# A search of crystals that contain phosphorus by density

This section searches 16 crystals that contain phosphorus for one with a density of 3.818 g/cm³. A deviation of 0.100 g/cm³ is allowed. Each candidate is calculated separately with PBEsol+D3(BJ) in GPAW.

The table below shows the known mean atomic mass of each candidate.

```
candidate     structure  mean atomic mass (u)
CsBa2PCl2         P-6m2                 84.91
Al2AsP           Pmn2_1                 39.96
AlGaIn2P4         P-42m                 56.28
GaAlP2            P-4m2                 39.66
Al2InAsP2         I-4m2                 50.94
AlGa2InP4         P-42m                 50.64
Al2GaAsP2          P3m1                 43.43
B6P                R-3m                 13.69
Al2In2SbP3         Amm2                 62.29
B4PN3             P-6m2                 14.53
Al2GaB3P3N3       P-62m                 24.25
In2CdSnAs2P2       Fmm2                 84.07
Mg3P2             P-3m1                 26.97
Cu2PI              P3m1                 71.24
AlGa5P6            C222                 46.79
Al4AsP3            Amm2                 34.47
```

Among crystals that contain phosphorus, a higher mean atomic mass mostly goes with a higher density. This is known from earlier results. It helps us choose the next candidate.

The first candidate is CsBa2PCl2. Its density comes out as 4.103 g/cm³. This is too high. The next choice is In2CdSnAs2P2, which has a lower mean atomic mass of 84.07 u. Its result is 5.424 g/cm³. Against the rule of thumb, In2CdSnAs2P2 moved the result away from the target. This shows that the mean atomic mass is not all that counts. The search is not finished yet. Since the value is too high, the search moves to a lower mean atomic mass. The next candidate is AlGa5P6, with 46.79 u. It gives 3.863 g/cm³. This crystal meets the target. No further candidates need to be checked.